Dependence of the mean nearest-neighbour distance of Zn4SeS3 (P3m1) on biaxial strain in the (0001) plane

Calculations with PBE in VASP locate the biaxial strain in the (0001) plane that brings the mean nearest-neighbour distance of Zn4SeS3 (P3m1) to 2.365 Å, within 0.001 Å. Values exist only at -2, -1, 0, +1 and +2 %, with no intermediate settings.

The search starts at 0 %, with 2.371 Å. The result is too high, and because stretching a crystal usually moves its atoms apart, the correction points toward −1 %. The run there gives 2.365 Å. This is within the tolerance of the target, and the search ends.